**Finding the pressure that gives LaLuO3 (P-3m1) a prescribed density**

Calculations with PBE in VASP are used to determine the pressure at which the density of LaLuO3 (P-3m1) equals 8.33 g/cm³, within 0.02 g/cm³. Calculations can be carried out at the following settings only: 0, 1.5, 3 and 6 GPa.

The search is begun at 0 GPa, where 8.24 g/cm³ is found. It is known that pressure raises the density. With the current value too low, the setting is therefore moved to 3 GPa, and 8.43 g/cm³ is obtained. From a linear estimate based on the last two results, the target should be reached near 1.4 GPa. The run is therefore made at 1.5 GPa, the closest setting available, and 8.33 g/cm³ is obtained. The target of 8.33 g/cm³ is thus met within the tolerance, and the search is complete after three runs.